Sought is the biaxial strain in the (10-10) plane at which NiAs (NiAs type) has a maximum zone-centre phonon frequency without LO shift of 266.40 cm⁻¹, within 3.00 cm⁻¹. Calculations with r2SCAN in VASP 6.6.1 are used. The settings available for runs are limited to -1.5, 0, +1.5 and +3 %.

Starting at 0 %, the result is 285.02 cm⁻¹. The value is too high. To find which way to go, a run at +1.5 % is made, giving 267.50 cm⁻¹. This is within the tolerance, and the search ends.